The task for TiSiO4 (Cmmm) is to find the biaxial strain in the (001) plane that brings its mean nearest-neighbour distance to 1.832 Å, within 0.001 Å, using rigid-ion Morse calculations in LAMMPS 22 Jul 2025. We can run at -0.8, 0, +0.8 and +1.6 %, with nothing in between.

The search starts at +0.8 %, which gives 1.849 Å.

Result too high at this point. It is known that stretching a crystal usually moves its atoms apart. Following that, -0.8 % was tried and gave 1.832 Å.

Close enough to 1.832 Å. Done after two runs.